### Zr3HfN4 (Cmmm): solving for the biaxial strain in the (010) plane that yields a given volume per atom

This search looks for the biaxial strain in the (010) plane that brings the volume per atom of Zr3HfN4 (Cmmm) to 12.326 Å³ within 0.030 Å³, using Quantum ESPRESSO with PBE. The set of settings that can be run is fixed to -1.6, -0.8, 0, +0.8 and +1.6 %.

We start at 0 % and get 12.026 Å³. The result so far is too low. Since stretching a crystal usually gives it more volume, the next run moves to +0.8 %, which gives 12.182 Å³. From the last two runs, a linear estimate lands at about +1.54 %. The closest setting we have is +1.6 %. There the value is 12.338 Å³. The result falls within the tolerance, which completes the search.

The runs described above are collected below in the order they were made.

| strain (%) | volume per atom (Å³) |
|---|---|
| 0 | 12.026 |
| 0.8 | 12.182 |
| 1.6 | 12.338 |